Identifying, among crystals that contain tungsten, a crystal with the required formation energy

Among 15 crystals that contain tungsten, we seek one whose formation energy is −0.40 eV/atom within 0.09 eV/atom, calculating candidates one by one with PBEsol in GPAW.

Each candidate's mean atomic mass is known from the outset and appears in the table that follows.

```
candidate         mean atomic mass (u)
AlPtW6 (Pm-3)                   165.64
HfWO5 (C2)                       63.19
YAgW2O8 (C2/m)                   57.70
V2W3N5 (P-6m2)                   72.34
Ga5W2 (P4/mbm)                  102.33
Rb2TlWF6 (Fm-3m)                 67.31
WSnO4 (Pnna)                     61.09
NbWSi3Ge (P4mm)                  72.27
HfW2GeO10 (Pmm2)                 55.63
TiNiCuW (P4mm)                   88.49
MnWSi2 (Amm2)                    73.74
HfWSiC (R3m)                    100.61
Hf2NbWGe8 (Pmmm)                101.23
PdWSi (Cm)                      106.12
TiAlW (P-6m2)                    86.23
```

Which candidate to try is decided with reference to crystals that contain tungsten, for which earlier work shows that a higher mean atomic mass is mostly accompanied by a higher formation energy.

1. For Rb2TlWF6, the first crystal calculated, the formation energy is −2.08 eV/atom.
2. The value lies below the target, and PdWSi, whose mean atomic mass of 106.12 u is higher, is tried next. The result is −0.16 eV/atom.
3. The two most recent results, taken as lying on a straight line, indicate a mean atomic mass of approximately 101.27 u. Hf2NbWGe8, with 101.23 u, is closest to this and yields −0.30 eV/atom.
4. The value lies above the target, and HfWSiC, whose mean atomic mass of 100.61 u is lower, is tried next. The result is −0.36 eV/atom.

This is the crystal that was looked for, and no further candidates need be examined.